Which of 13 films with (001) faces has an ionisation energy of 4.25 eV, within 0.10 eV? We calculate the ionisation energy for one candidate at a time with PBEsol in CP2K.

Earlier calculations give the mean nearest-neighbour distance for every candidate. These values are collected in the following table.

| candidate | crystal structure | film | mean nearest-neighbour distance (Å) |
|---|---|---|---|
| Cu4Au2S3(001) | – | 8 Å, Au at the surface | 2.26 |
| Li2Cu4S3(001) | – | 8 Å, Li at the surface | 2.33 |
| CdPbF4(001) | – | 8 Å, Cd at the surface | 2.29 |
| ZrGeO4(001) | I4_1/a | 5.3 Å | 1.85 |
| Sn3Se2O4(001) | – | 8 Å, Se at the surface | 2.19 |
| SrS(001) | – | 15 Å, Sr at the surface | 2.97 |
| HfO2(001) | I4_1/amd | 5.2 Å | 2.04 |
| BaSrSnO4(001) | – | 13 Å, Sr at the surface | 2.25 |
| Sr3Pb2S5(001) | – | 15 Å, Pb at the surface | 2.89 |
| PbTe(001) | rock salt | 16.4 Å | 3.15 |
| TaAlO4(001) | P2/c | 4.9 Å | 1.83 |
| MgF2(001) | rutile | 7.6 Å | 1.94 |
| Cu2S(001) | – | 8 Å, Cu at the surface | 2.21 |

The search is guided by earlier results for films with (001) faces: where the mean nearest-neighbour distance is larger, the ionisation energy is mostly lower.

1. Starting with ZrGeO4(001), we get 7.44 eV.
2. Since the value is above the target, the next choice is Sr3Pb2S5(001), whose mean nearest-neighbour distance is larger at 2.89 Å. The result is 4.53 eV.
3. The last two results, joined by a straight line, point to a mean nearest-neighbour distance near 2.99 Å. Running SrS(001), whose mean nearest-neighbour distance of 2.97 Å is the nearest among those left, gives 4.61 eV.
4. SrS(001) does not follow the rule of thumb: its result lies further from the target. Other factors besides the mean nearest-neighbour distance matter, so we continue. Since the value is above the target, the next choice is PbTe(001), whose mean nearest-neighbour distance is larger at 3.15 Å. The result is 4.29 eV.

With this result the target of 4.25 eV is met, and the search among the crystals is complete.